# The bulk modulus of crystals that contain gold: selection of a crystal with the wanted value

Which of 13 crystals that contain gold has a bulk modulus of 29.5 GPa, within 3.0 GPa? Candidates are calculated one after another with PBE in SIESTA 5.4.2. Earlier calculations give the following values of formation energy for the candidates.

| candidate | structure | formation energy (eV/atom) |
|---|---|---|
| Li3AuBr4 | I4/mmm | −1.2205 |
| ZnAu3 | Cu3Au type | −0.1414 |
| MgAuSn | half-Heusler | −0.3977 |
| La2MgAu2Sn | P3m1 | −0.6534 |
| YAlAu | half-Heusler | −0.5824 |
| In2Au | antifluorite | −0.1875 |
| LuYAu2Bi4 | P4mm | −0.4545 |
| Zn3Au | R-3m | −0.0563 |
| AlAu3 | Cu3Au type | −0.1895 |
| LuAu | CsCl type | −0.8835 |
| K2AgAuO4 | P-1 | −0.7492 |
| Al2Au | antifluorite | −0.3990 |
| InNiAu2 | Pmmm | −0.0040 |

Earlier results for crystals that contain gold show that those with a higher formation energy mostly have a higher bulk modulus. This is used to guide the choice of candidates.

A bulk modulus of 101.0 GPa is obtained for Al2Au, the first candidate. Too high. A lower formation energy is chosen next, that of Li3AuBr4 (−1.2205 eV/atom), which yields 29.9 GPa. The crystal sought is thus identified after two runs.